**Finding the biaxial strain in the (0001) plane that gives LiAlS2 (P3m1) the wanted in-plane stress**

This memo records a search for the biaxial strain in the (0001) plane at which LiAlS2 (P3m1) reaches an in-plane stress of 1.73 GPa, give or take 0.30 GPa. All runs use PET-OMat-S in UPET 0.3.1. I can run the calculation at -3, -1.5, +1.5 and +3 % and at no other setting.

At -1.5 % the result is -1.82 GPa.

The value so far is too low. Since more stretching needs more tensile stress, I moved to +1.5 %, which gave 1.69 GPa.

This is close enough to the target of 1.73 GPa, and the search ends after two runs.